Among 8 sheets that contain iodine, I look for one whose density of states near the Fermi level is 0.602 states/eV per atom within 0.010 states/eV per atom. Each candidate gets its own LDA calculation in SIESTA 5.4.2. The table gives the mean nearest-neighbour distance of each candidate, taken from earlier calculations.

```
candidate	form	mean nearest-neighbour distance (Å)
TaInPI	single layer	2.59
YCI	single layer	2.23
ScPd5I2	2 layers	2.71
NbWI2N2	2 layers	2.30
FeI2	2 layers	2.76
WIN	single layer	2.30
CrPI	turned 180°, P over a hollow	2.46
Y2C2IBr	single layer	2.20
```

In earlier results for sheets that contain iodine, the density of states near the Fermi level was mostly higher when the mean nearest-neighbour distance was larger. This guides the search.

My first run is for Y2C2IBr, and the result is 0.270 states/eV per atom. That is too low, so I take a crystal with a larger mean nearest-neighbour distance next: CrPI, whose mean nearest-neighbour distance is 2.46 Å. It gives 0.608 states/eV per atom. That matches the target of 0.602 states/eV per atom within the tolerance, and I stop after two runs.